Goal: the share of Te replaced by Se at which the lattice parameter c of MoTe2 (P6_3/mmc) reaches 13.806 Å, within 0.050 Å. Calculations with rev-vdW-DF2 in Quantum ESPRESSO 7.5 answer this. Runs are possible only at 0, 25, 50, 75 and 100 %.

The first result, at 100 %, is 13.063 Å.
Since the first run, at an extreme setting, came out too low, settings on only one side are left. Next: 50 %, giving 13.538 Å.
The last two runs, joined by a straight line, point to about 22 %. The nearest setting available is 25 %, which gives 13.838 Å.
That lies within tolerance of the target of 13.806 Å. The search ends after three runs.